Out of 9 crystals of three elements, I looked for one with a density of 3.8 g/cm³, within 0.2 g/cm³. Each candidate was calculated in turn using r2SCAN+rVV10 in VASP.

Below is a table of the candidates with their mean atomic mass, which is already known.

\begin{tabular}{lr}
\hline
candidate & mean atomic mass (u) \\
\hline
ZrPCl (P3m1) & 53 \\
Sc4GeTe7 (P-3m1) & 95 \\
Zn4CdSe5 (R3m) & 77 \\
InBN2 (Pmm2) & 38 \\
IrTe6Br3 (R-3c) & 120 \\
Ca3PbO (Pm-3m) & 69 \\
CdHg4Se5 (I-4m2) & 131 \\
Lu2MgIn (Heusler) & 122 \\
ScGaS3 (P3m1) & 42 \\
\hline
\end{tabular}

The choice of candidates was guided by earlier results for crystals of three elements, in which a higher mean atomic mass is mostly accompanied by a higher density. The first candidate is Sc4GeTe7, and its density comes out as 5.4 g/cm³. Since the result is too high, I moved to ZrPCl, whose mean atomic mass is lower at 53 u, and this gives 3.7 g/cm³. As this falls within the tolerance, this crystal is the one sought, and no further crystals were examined.